The question is which of 8 crystals of space group P-6m2 reaches a minimum direct gap of 1.574 eV, with a tolerance of 0.040 eV. rVV10 calculations in Quantum ESPRESSO test one candidate at a time. The crystal structures were relaxed beforehand with PBE+D3(BJ). Known for all candidates is the mean atomic mass, listed here:

| candidate | mean atomic mass (u) |
|---|---|
| WMo3S8 | 60.7 |
| WSeS | 98.3 |
| GaSe | 74.3 |
| WMoS4 | 68.0 |
| AlB3N4 | 14.4 |
| W3MoSe8 | 106.6 |
| GaInSeS | 73.9 |
| MoSeS | 69.0 |

Among crystals of space group P-6m2, a higher mean atomic mass mostly goes with a smaller minimum direct gap, according to earlier results. The choice of candidate follows this.

Calculated first, GaInSeS gives a minimum direct gap of 0.487 eV. The value falls short, so the next candidate has a lower mean atomic mass: WMo3S8 (60.7 u), giving 1.580 eV. This crystal meets the target within the tolerance, which ends the search.